# Controlling the density of SrMnO3 (P6_3/mmc) through the biaxial strain in the (0001) plane

We searched for the biaxial strain in the (0001) plane that brought the density of SrMnO3 (P6_3/mmc) to 5.37 g/cm³, within 0.02 g/cm³, using PBE calculations performed with VASP. The grid of settings comprised -4.5, -3, -1.5 and 0 % only.

The initial setting was 0 %, giving 5.25 g/cm³. The run so far had given a value that was too low. The next setting, -3 %, was taken on the side indicated because stretching a crystal usually lowers its density. It yielded 5.49 g/cm³.

The straight line through the previous two runs crossed the target at about -1.5 %. At -1.5 %, the setting nearest to this, the value was 5.37 g/cm³. This agreed with the target of 5.37 g/cm³ within the tolerance, and no more runs were needed after three runs.